## Strain along [110] under uniaxial stress needed to reach a target volume per atom in Pa3Sb4 (I-43d)

At which strain along [110] under uniaxial stress does the volume per atom of Pa3Sb4 (I-43d) reach 27.362 Å³, within 0.010 Å³? This is answered here by calculations with r2SCAN in the unnamed code. Keep in mind that runs exist only for -1, -0.5, 0, +0.5 and +1 %, so the answer must be one of these settings.

The first run, at -1 %, gives 27.202 Å³. Because stretching a crystal usually gives it more volume, a result that is too low tells us which side to search on. The next run uses -0.5 % and gives 27.256 Å³. The last two results, joined by a straight line, reach the target at about +0.48 %. Taking the nearest available setting, +0.5 %, gives 27.367 Å³. This meets the target within the tolerance, and the search stops after three runs.